# Search among crystals that contain magnesium for a specified longitudinal speed of sound

Calculations with LDA in CP2K were performed for one candidate at a time, in order to identify among 11 crystals that contain magnesium one whose longitudinal speed of sound is 8.090 km/s, within 0.200 km/s.

The candidates are listed below together with their mean nearest-neighbour distance, as determined in earlier calculations.

```
candidate       structure  mean nearest-neighbour distance (Å)
Ca3MgO4            P4/mmm                                 2.22
MgSiN2               P3m1                                 1.77
MgHgTeSe           P4/mmm                                 2.87
Mg2Si        antifluorite                                 2.73
La3Mg          Cu3Au type                                 3.56
MgS             rock salt                                 2.58
Mg2TiSiO6              R3                                 1.84
MgGeN2               P3m1                                 1.85
MgSnO3                R-3                                 2.02
MgZn2Cd3Te6          P31m                                 2.69
MgZnTe2               R3m                                 2.65
```

The selection was guided by earlier results for crystals that contain magnesium, in which a larger mean nearest-neighbour distance is mostly accompanied by a lower longitudinal speed of sound. The calculation for MgGeN2, taken first, gave 7.485 km/s. As the value fell short of the target, MgSiN2, whose mean nearest-neighbour distance is smaller at 1.77 Å, was calculated next and gave 9.481 km/s. As the value exceeded the target, Mg2TiSiO6, whose mean nearest-neighbour distance is larger at 1.84 Å, was calculated next and gave 9.248 km/s. The search was concluded without a match. On the basis of the results obtained and the rule by which the search was guided, the sought crystal would be expected to have a mean nearest-neighbour distance between 1.84 Å and 1.85 Å, but none of the remaining untried candidates falls in that range. The closest value found was that of MgGeN2, at 7.485 km/s.